Among 14 tin-doped crystals, we seek a substitution energy of 1.644 eV, allowing a deviation of 0.200 eV. Calculations with r2SCAN in the unnamed code proceed one candidate at a time. Previous calculations provide the distance to the site's neighbours of all candidates, and the following table summarizes them.

```json
[
  {"candidate": "B3BiO6", "crystal structure": "C2", "defect": "Sn-doped, cell of 40 atoms", "mean distance to neighbours (Å)": 2.009},
  {"candidate": "LaInCu2O4", "crystal structure": "C2/m", "defect": "Sn-doped, cell of 32 atoms", "mean distance to neighbours (Å)": 2.123},
  {"candidate": "Ga4CdSb4Se", "crystal structure": "R3m", "defect": "Sn-doped, cell of 30 atoms", "mean distance to neighbours (Å)": 2.624},
  {"candidate": "In7Sb2As5", "crystal structure": "C2/m", "defect": "Sn-doped, cell of 28 atoms", "mean distance to neighbours (Å)": 3.023},
  {"candidate": "ZrO2", "crystal structure": "P2_1/c", "defect": "Sn-doped, cell of 24 atoms", "mean distance to neighbours (Å)": 2.161},
  {"candidate": "Ti2NbN3", "crystal structure": "I4/mmm", "defect": "Sn-doped, cell of 30 atoms", "mean distance to neighbours (Å)": 2.136},
  {"candidate": "SrAgBiSe3", "crystal structure": "P2_1/m", "defect": "Sn-doped, cell of 24 atoms", "mean distance to neighbours (Å)": 2.902},
  {"candidate": "AgPt3", "crystal structure": "Cu3Au type", "defect": "Sn-doped, cell of 32 atoms", "mean distance to neighbours (Å)": 2.811},
  {"candidate": "Zr3AlIn2", "crystal structure": "P4/mmm", "defect": "Sn-doped, cell of 24 atoms", "mean distance to neighbours (Å)": 3.052},
  {"candidate": "Th3Tl5", "crystal structure": "Cmcm", "defect": "Sn-doped, cell of 32 atoms", "mean distance to neighbours (Å)": 3.305},
  {"candidate": "Al6Ge5", "crystal structure": "R-3c", "defect": "Sn-doped, cell of 44 atoms", "mean distance to neighbours (Å)": 2.774},
  {"candidate": "Y3InN4", "crystal structure": "I4/mmm", "defect": "Sn-doped, cell of 32 atoms", "mean distance to neighbours (Å)": 2.414},
  {"candidate": "AlPt3", "crystal structure": "Cu3Au type", "defect": "Sn-doped, cell of 32 atoms", "mean distance to neighbours (Å)": 2.814},
  {"candidate": "Cu3PSe4", "crystal structure": "I-42m", "defect": "Sn-doped, cell of 40 atoms", "mean distance to neighbours (Å)": 2.556}
]
```

The choice of the next candidate follows a trend seen in earlier results for tin-doped crystals: a larger distance to the site's neighbours mostly comes with a lower substitution energy.

The first candidate is Sn-doped Cu3PSe4, and its substitution energy comes out as -1.023 eV.

Since the result falls short of the target, the next candidate has a smaller distance to the site's neighbours. We take Sn-doped LaInCu2O4 (2.123 Å) and find 1.169 eV.

Drawing a straight line through the two latest results, we expect the target at a distance to the site's neighbours of roughly 2.029 Å. Sn-doped B3BiO6, with 2.009 Å, lies nearest among the rest. It yields 4.797 eV.

After three runs, the search ends without a match. The results so far, together with the rule that guides the search, place the wanted crystal at a distance to the site's neighbours between 2.009 Å and 2.123 Å, but none of the untried candidates falls in that range. The closest result belongs to Sn-doped LaInCu2O4, at 1.169 eV.